# Search over share of W replaced by Ta for a target lattice parameter b of W2Mo (Fmmm)

The question addressed was at what share of W replaced by Ta the lattice parameter b of W2Mo (Fmmm) would be 4.7426 Å, with a tolerance of 0.0100 Å. It was answered by a series of SevenNet-0 calculations in SevenNet 0.13.0. The calculations were restricted to 0, 25, 50, 75 and 100 %, and no other settings were available.

The first run, at 0 %, gave 4.5206 Å. Because the opening run sat at an extreme of the range and its result fell short of the target, the search continued from the one side left open. Setting 25 % was tried next and yielded 4.5536 Å. The direction of the last step was correct, but the target had not yet been reached. A run at 75 % gave 4.6495 Å. Since the last step had not gone far enough, the next run was made beyond it, at 100 %, yielding 4.7462 Å. This value satisfied the tolerance set for the target, and the search finished after four runs in total. Interpolating between the runs, the setting for precisely 4.7426 Å was estimated at about 99.1 %.